Target: a formation energy of -0.678 eV/atom, within 0.030 eV/atom. Candidates: 12 crystals of space group P6_3/mmc that contain carbon. Method: r2SCAN in GPAW 26.7.0, one candidate per run. Earlier calculations provide the following values of volume per atom.

\begin{tabular}{lr}
\hline
candidate & volume per atom (Å³) \\
\hline
InBC & 12.3 \\
V2AlC & 11.9 \\
Nb3AlC2 & 13.4 \\
V3AlC2 & 11.0 \\
Zr2SnC & 18.0 \\
Zr2AlC & 17.3 \\
Hf3AlC2 & 15.3 \\
Hf4Al3C6 & 12.0 \\
Hf3C2 & 15.2 \\
TaC & 13.0 \\
Ta3AlC2 & 13.2 \\
NbW2C3 & 12.3 \\
\hline
\end{tabular}

Among crystals of space group P6_3/mmc that contain carbon, those with a larger volume per atom mostly have a lower formation energy, according to earlier results. The search uses this trend.

The first candidate is Hf3C2. Its formation energy comes out at -0.868 eV/atom. Since this is too low, a crystal with a smaller volume per atom is taken next: Nb3AlC2, with a volume per atom of 13.4 Å³, which gives -0.692 eV/atom. This is the crystal sought. In total, two runs were made.